Density of BeInN (Cmce) as a function of biaxial strain in the (001) plane

We search for the biaxial strain in the (001) plane that brings the density of BeInN (Cmce) to 5.63 g/cm³. The tolerance is 0.01 g/cm³. All runs use PET-MAD-S 1.6 in UPET 0.3.1. The runs are limited to -1, -0.5, 0, +0.5 and +1 %.

A run at 0 % comes first. It gives 5.57 g/cm³. The value so far is too low. We know that stretching a crystal usually lowers its density. This points to -0.5 % as the next setting. It gives 5.60 g/cm³. A straight line through the two latest points suggests -1.00 %. Running at -1 %, as close as the settings allow, gives 5.63 g/cm³. This is close enough to the target of 5.63 g/cm³. The search is complete.